## Searching among films with (11-20) faces for a prescribed minimum direct gap

Calculations with SIESTA, using PBE, are performed candidate by candidate in order to find which of 11 films with (11-20) faces has a minimum direct gap of 1.019 eV, within 0.100 eV.

The table below lists the mean nearest-neighbour distance of each candidate, taken from calculations carried out previously.

```
candidate        crystal structure    film  mean nearest-neighbour distance (Å)
Ga2PN(11-20)                   R3m   7.1 Å                                 2.05
MgSnAs2(11-20)                 R3m   8.7 Å                                 2.61
CaMg2Bi2(11-20)              P-3m1   7.1 Å                                 3.00
Ga2AsN(11-20)                 P3m1   7.3 Å                                 2.07
NaBeAs(11-20)             P6_3/mmc   5.7 Å                                 2.37
Sc2Te2Se(11-20)              P-6m2   4.4 Å                                 2.71
AlGaSbAs(11-20)               P3m1   6.3 Å                                 2.54
MgZn4S5(11-20)                 R3m   7.8 Å                                 2.33
CuAgBr2(11-20)                 R3m   8.4 Å                                 2.50
LiTaO3(11-20)                  R3c  10.3 Å                                 1.91
InN(11-20)                wurtzite   3.6 Å                                 2.10
```

In earlier results for films with (11-20) faces, the mean nearest-neighbour distances and minimum direct gaps have mostly moved in opposite directions, a larger mean nearest-neighbour distance usually meaning a smaller minimum direct gap. The selection follows this pattern. The first candidate is CuAgBr2(11-20), whose minimum direct gap comes out at 1.260 eV. Being too high, the result points towards a larger mean nearest-neighbour distance. The choice falls on MgSnAs2(11-20) (2.61 Å), which gives 0.542 eV. A linear estimate places the target at a mean nearest-neighbour distance of about 2.54 Å, and the remaining candidate nearest to it is AlGaSbAs(11-20), whose mean nearest-neighbour distance is 2.54 Å. Its result is 0.994 eV. The result agrees with the target of 1.019 eV to within the tolerance, so this crystal is the one required.